Which of these 15 films with (10-10) faces has a surface energy of 1.80 J/m², within 0.07 J/m²? We calculate the surface energy one candidate at a time with PET-OMat-S in UPET 0.3.1.

The table below collects the mean nearest-neighbour distance of each candidate, taken from earlier calculations.

```
candidate           crystal structure    film  mean nearest-neighbour distance (Å)
TaC(10-10)                     P6_3mc   8.8 Å                               2.0464
Ca3Ag3SbAs2(10-10)              P-62m   6.2 Å                               2.7725
Au(10-10)                         hcp  10.1 Å                               2.8439
AlNi(10-10)                      R-3m   6.2 Å                               2.4215
Cs3BrCl2(10-10)                 P-3m1   8.6 Å                               3.2944
InAs(10-10)                  wurtzite  11.1 Å                               2.6486
CuAuSb2(10-10)                  P-3m1  14.8 Å                               2.6934
TiAgGe(10-10)                   P-62m  17.5 Å                               2.6237
Ru(10-10)                         hcp   7.0 Å                               2.6172
CoAg(10-10)                      R-3m   6.2 Å                               2.5243
TaW2N3(10-10)                   P-62m   8.6 Å                               2.1300
V3CN2(10-10)                    P-3m1  10.1 Å                               1.9421
Ti2Ga(10-10)                 P6_3/mmc   3.9 Å                               2.6158
BN(10-10)                    wurtzite   8.9 Å                               1.5005
GaN(10-10)                   wurtzite  11.2 Å                               1.9108
```

Previous calculations on films with (10-10) faces show a pattern: where the mean nearest-neighbour distance is larger, the surface energy is mostly lower. This steers our choice. We began with TiAgGe(10-10), whose surface energy comes out at 1.25 J/m². Since we fell short, the next candidate is TaW2N3(10-10), whose mean nearest-neighbour distance is smaller at 2.1300 Å. It comes out at 1.82 J/m². So this is the crystal we were looking for, and the search ends after two runs.